Here there are 12 crystals of space group Pm-3m, and the goal is the one whose entropy at 298 K comes to 24 J/(K·mol of atoms), within 1 J/(K·mol of atoms). Each candidate is calculated separately with PET-OMAD-S, using UPET 0.3.1.

From earlier calculations we already know the mean nearest-neighbour distance of each candidate, which is listed here:

| candidate | mean nearest-neighbour distance (Å) |
|---|---|
| Sc3AlC | 2.419 |
| Sc4Se3S | 2.670 |
| Na4BrCl3 | 2.850 |
| Y3SnC | 2.616 |
| Sc3TlB | 2.505 |
| Sc3ZrN4 | 2.242 |
| Sr3CaS4 | 2.948 |
| Zr3NbC4 | 2.303 |
| Ti3NbC4 | 2.168 |
| Zr4PN3 | 2.380 |
| K4BrCl3 | 3.165 |
| Sr4TeSe3 | 3.156 |

Among earlier results for crystals of space group Pm-3m, those with a larger mean nearest-neighbour distance mostly have a higher entropy at 298 K, so that is what guides the choice here. Beginning with Ti3NbC4, we get an entropy at 298 K of 14 J/(K·mol of atoms). Since that is too low, Sc3TlB, with a larger mean nearest-neighbour distance of 2.505 Å, is next. Result: 33 J/(K·mol of atoms). Drawing a straight line through the last two points, the target should sit near a mean nearest-neighbour distance of 2.345 Å. The closest remaining candidate is Zr4PN3, at 2.380 Å, which gives 24 J/(K·mol of atoms). This is the one we wanted, and the search ends after three runs.